## Adjusting the thickness of a hydrogen-capped film with (110) faces to obtain a chosen ionisation energy for SnC (zinc blende)

The question addressed by these r2SCAN calculations in VASP 6.6.1 is at which thickness of a hydrogen-capped film with (110) faces the ionisation energy of SnC (zinc blende) equals 4.83 eV, within a tolerance of 0.02 eV. The crystal structures used here had been relaxed beforehand with PBEsol. Only the settings 3.6, 5.3, 7.1 and 8.9 Å were available for the runs.

We start at 3.6 Å, where the calculation yields 5.13 eV.

The opening run sat at one end of the available settings, and the value it produced was too high. The remaining candidates all lie on one side, so 5.3 Å comes next. Its result is 4.83 eV.

The result lies within the tolerance, and the search is complete after two runs.